### The electronic permittivity of crystals that contain gallium: locating a match

Among 9 crystals that contain gallium, which one has an electronic permittivity of 4.99 (within 0.20)? We compute candidates singly with LDA in Quantum ESPRESSO. All structures were relaxed with PBEsol before these calculations. We start from the band gap of the candidates, which earlier calculations provide and the following table shows.

```
candidate,structure,band gap (eV)
ScGaInN3,P3m1,1.47
GaBN2,P3m1,3.40
GaN,zinc blende,1.79
ScAlGa2N4,P-42m,2.56
GaP,zinc blende,1.43
ScGaInN3,Imm2,1.10
ScGaN2,P3m1,2.19
Ga3AlN4,P-43m,2.40
GaAl3N4,P-43m,3.34
```

For crystals that contain gallium, earlier results link a larger band gap mostly to a lower electronic permittivity. We pick candidates with this in mind.

ScAlGa2N4 comes first. Its electronic permittivity is 5.98.

That is too high, so we take a crystal with a larger band gap: GaAl3N4, with 3.34 eV. It gives 4.87.

With this the target 4.99 is reached, and this crystal is our answer. The search uses two runs.